For BN (P6_3/mmc), the pressure is sought at which the density equals 2.46 g/cm³ within a tolerance of 0.01 g/cm³. The density is calculated with rev-vdW-DF2 using VASP 6.6.1. Calculations are available only at 0, 1, 2 and 3 GPa.

The first run, at 0 GPa, gives 2.31 g/cm³. So far the result is too low. It is known that pressure raises the density. The search therefore moves to 1 GPa, and the result there is 2.37 g/cm³. The result approached the target without reaching it, so the search continues in the same direction. At 3 GPa the value is 2.46 g/cm³. This lies within the tolerance, and no further runs are required.